The aim is to identify which of 10 crystals of three elements has a minimum direct gap of 1.88 eV, within 0.10 eV. The minimum direct gap is calculated for one candidate at a time with WC in FLEUR. The crystal structures used here had previously been relaxed with PBEsol. The candidates and their previously known mean atomic masses are as follows.

```
candidate                   mean atomic mass (u)
LuYF6 (P2/m)                               47.23
RbAuSe (Cmcm)                             120.47
Sr2SO (R-3m)                               55.82
Mg2SiO4 (spinel)                           20.10
CsCdCl3 (cubic perovskite)                 70.33
NaCdCl3 (cubic perovskite)                 48.35
SrSnO3 (Imma)                              50.87
Y2Ge2O7 (Fd-3m)                            39.55
MgZnSe2 (P3m1)                             61.91
SiGeO4 (Cmmm)                              27.45
```

The choice of candidates is guided by earlier results for crystals of three elements, in which a higher mean atomic mass mostly goes with a smaller minimum direct gap.

MgZnSe2 was calculated first and yielded 1.55 eV. As the last result is too low, SrSnO3, with a lower mean atomic mass (50.87 u), was calculated next and gave 1.92 eV. This is within the tolerance of the target, so this crystal is the one sought, and the search was ended after two runs.